At which biaxial strain in the (0001) plane does the minimum direct gap of Al4Se3S (P3m1) come to 1.856 eV, within 0.040 eV? This is determined with PBE+D3(BJ) in GPAW 26.7.0. Computations were restricted to -3, -1.5, 0, +1.5 and +3 %.

Starting at 0 %, the result is 2.197 eV. The value is too high. Since a single run gives no direction, a second run follows at +1.5 %, giving 1.847 eV. This meets the target within tolerance, which ends the search. Exactly 1.856 eV corresponds, by interpolation between runs, to about +1.46 %.